### A crystal with a target defect formation energy among tellurium vacancies in crystals that contain tellurium

I wanted to find, among 13 tellurium vacancies in crystals that contain tellurium, one with a defect formation energy of 2.5 eV give or take 0.1 eV. Each candidate was calculated in turn with SevenNet-l3i5+D3(BJ) in SevenNet.

I collected the maximum shift of a host atom of the candidates from earlier calculations in this table:

```
candidate    crystal structure                                              defect  max. shift of a host atom (Å)
Al4TeSe2S                 P3m1                        Te vacancy, cell of 31 atoms                           0.39
Sb2Te2Se                    Cm          Te vacancy (site 1 of 4), cell of 29 atoms                           0.34
CdTe                  wurtzite                        Te vacancy, cell of 35 atoms                           0.96
Mo2TeSeS2                 P3m1                        Te vacancy, cell of 23 atoms                           0.04
Bi2Te2Se                  R-3m                        Te vacancy, cell of 34 atoms                           0.14
Cd2PbTe2Se                  Cm          Te vacancy (site 4 of 4), cell of 35 atoms                           0.99
ScSnSbTe4                    –  Te vacancy (next to 3 Sb), sheet, cell of 27 atoms                           0.29
Cd5Te4S                    R3m          Te vacancy (site 4 of 4), cell of 29 atoms                           1.11
BiSb3Te3Se3                R3m          Te vacancy (site 3 of 3), cell of 29 atoms                           0.28
Sb4Te3Se3                 C2/m          Te vacancy (6-fold site), cell of 29 atoms                           0.29
BiSb3Te3S3                 R3m         Te vacancy (next to 3 Sb), cell of 29 atoms                           0.27
LiSbTe2                  P-3m1                        Te vacancy, cell of 35 atoms                           0.17
ZnCdTeSe                   R3m                        Te vacancy, cell of 27 atoms                           1.09
```

In earlier results for tellurium vacancies in crystals that contain tellurium, the ones with a larger maximum shift of a host atom mostly had a higher defect formation energy, which is what I used here.

I began with the Te vacancy in Mo2TeSeS2. Its defect formation energy comes out at 1.2 eV.

To bring the value up, the Te vacancy in CdTe is chosen for its larger maximum shift of a host atom (0.96 Å). Result: 2.4 eV.

That matches 2.5 eV, so this is the crystal I was after, found in two runs.